The lattice parameter b of InS (Pnnm) is calculated at several values of share of In replaced by Al with PBEsol in VASP, until it reaches 10.22 Å to within 0.03 Å. The settings open to calculation are limited to 0, 25, 50 and 75 %.

Starting at 75 %, the result is 9.97 Å.

With the first result too low at an end of the range, only one side of the settings was left to try. Setting 50 % came next and yielded 10.23 Å.

The result is within the tolerance, and no further runs are needed.

An interpolation between the runs puts the point of exactly 10.22 Å at roughly 51.0 %.